The aim is to find the biaxial strain in the (111) plane for which C (diamond) has a band gap of 4.279 eV, to within 0.004 eV. Calculations with PBE, carried out in CP2K, serve this purpose. Results can be obtained at -1, -0.5, 0, +0.5 and +1 %, and at no other settings.

At 0 %, the first run produces a value of 4.255 eV. The result lies below the target. Since one run alone does not show which way to go, a further calculation follows at −0.5 %. It yields 4.270 eV.

A linear estimate based on the last two results places the target near −0.80 %. The run is therefore made at −1 %, the closest available setting, and yields 4.281 eV. With this result the target of 4.279 eV is met within the tolerance, and the search is complete.